# A search for a target mean nearest-neighbour distance of ZrN (rock salt) by adjusting the strain along [110] under uniaxial stress

The aim is to find the strain along [110] under uniaxial stress at which the mean nearest-neighbour distance of ZrN (rock salt) reaches 2.276 Å, within 0.001 Å. Calculations with PBEsol in the unnamed plane-wave code are used to answer this. At settings other than -2.4, -1.6, -0.8 and 0 %, no runs could be done.

At -1.6 %, the first calculation gives 2.267 Å. Up to this point the value was too low. It is known that stretching a crystal usually moves its atoms apart, so the search moved to -0.8 % and obtained 2.272 Å.

A linear estimate based on the last two runs points to about -0.16 %. We therefore run at 0 %, the closest available setting, and obtain 2.276 Å. The result lies close enough to 2.276 Å to count as a match, and the search stopped here.